Selection of a crystal by band gap from crystals that contain indium

Among 11 crystals that contain indium, a crystal with a band gap of 2.08 eV, within 0.20 eV, was sought by calculating the band gap of one candidate after another with HSE06@PBE in GPAW 26.7.0. The atomic positions and cell shapes had been optimized beforehand with PBE.

Each candidate's mean atomic mass, which is known in advance, appears in the following table.

| candidate | mean atomic mass (u) |
|---|---|
| NaInF4 (R-3m) | 36 |
| AlInHgSe2S2 (C2) | 81 |
| Y2Ga9InN12 (P1) | 45 |
| Cs2KInF6 (Fm-3m) | 53 |
| In2Si2O7 (C2/m) | 36 |
| Na2In2GeS6 (Cc) | 49 |
| Hf2In2O7 (C2/m) | 64 |
| In2Se3 (Imm2) | 93 |
| LaIn3B4O12 (R32) | 36 |
| Al3InP4 (P3m1) | 40 |
| ZrAlIn2BO6 (R3m) | 41 |

For crystals that contain indium, earlier calculations indicate that the band gap is mostly smaller where the mean atomic mass is higher. The search made use of this.

The search begins with In2Si2O7, which gives 4.44 eV.

This is too high, so a crystal with a higher mean atomic mass is taken next: Hf2In2O7, with a mean atomic mass of 64 u. It gives 4.11 eV.

Since the value exceeds the target, the next candidate is AlInHgSe2S2, whose mean atomic mass is higher at 81 u. Its result is 2.07 eV.

Its result meets the target of 2.08 eV within the tolerance, which identifies it as the crystal sought.